### Finding the strain along [0001] under uniaxial stress that gives Al3AsP2 (P3m1) the wanted mean nearest-neighbour distance

The question here is at which strain along [0001] under uniaxial stress the mean nearest-neighbour distance of Al3AsP2 (P3m1) reaches 2.3632 Å, within 0.0006 Å. I answer it with calculations using SevenNet-l3i5+D3(BJ) in SevenNet 0.13.0. The setup allows runs at -1, -0.5, 0, +0.5 and +1 %, with no settings in between or beyond these.

The run at 0 % comes out at 2.3677 Å. So far the result is too high. It is known that stretching a crystal usually moves its atoms apart. That points to −1 % as the next setting, and it gives 2.3616 Å. The target lies between the results at −1 % and 0 %, so the next run is at −0.5 %, between them. It gives 2.3646 Å. The available settings do not allow a result within the tolerance of the target. The two neighbours −1 % and −0.5 % bracket the target of 2.3632 Å, but both miss it. The better of them is −0.5 %, with 2.3646 Å. Drawing a straight line between their results, the target is reached at about −0.73 %.